At which share of Ga replaced by In does AlGaAsP (R3m) reach a lattice parameter c of 6.89 Å, to within 0.01 Å? This is settled by PBEsol calculations run in VASP. Runs can be done at 0, 33.3, 66.7 and 100 % only.

First run at 66.7 %: 6.97 Å. Above target so far. To find out which way to go, the next run is at 33.3 % and gives 6.89 Å. This meets the tolerance. Search finished.